Sought: the pressure at which MoPbO3 (cubic perovskite) has a density of 9.458 g/cm³, within 0.010 g/cm³. Calculated with PBEsol in VASP. No settings other than 0, 2, 4 and 6 GPa are available for runs.

First run at 6 GPa: 9.542 g/cm³. The current value is too high. It is known that pressure raises the density. The next setting is therefore 4 GPa, giving 9.459 g/cm³. The result is within the tolerance, and the search stops.